This search looks for a band gap of 4.0 eV, within 0.1 eV, among 12 crystals that contain nitrogen, calculating one candidate at a time with r2SCAN in GPAW. The crystal structures were relaxed beforehand with PBE.

Each candidate's mean atomic mass is known in advance and listed below.

| candidate | mean atomic mass (u) |
|---|---|
| Sc2AlGaN4 (Cm) | 30.3 |
| Sc5In2N7 (C2/m) | 39.5 |
| Ta2CN (P-6m2) | 97.0 |
| YSc2N3 (P-3m1) | 36.8 |
| YGa4InN6 (Cm) | 47.2 |
| MgZnSi2N4 (Pc) | 25.2 |
| NbN (rock salt) | 53.5 |
| Al3InAs2N2 (P3m1) | 46.7 |
| MgSnN2 (P3m1) | 42.8 |
| Al3InB2N6 (P3m1) | 25.1 |
| YGaN2 (Cm) | 46.7 |
| HfTi2N3 (P-3m1) | 52.7 |

Earlier results for crystals that contain nitrogen show that a higher mean atomic mass mostly goes with a smaller band gap. This guides the choice.

1. The first candidate is Sc5In2N7, with a band gap of 1.1 eV.
2. A lower mean atomic mass should raise the result, so MgZnSi2N4 (25.2 u) follows and gives 3.9 eV.

The search ends here. This crystal meets the target of 4.0 eV.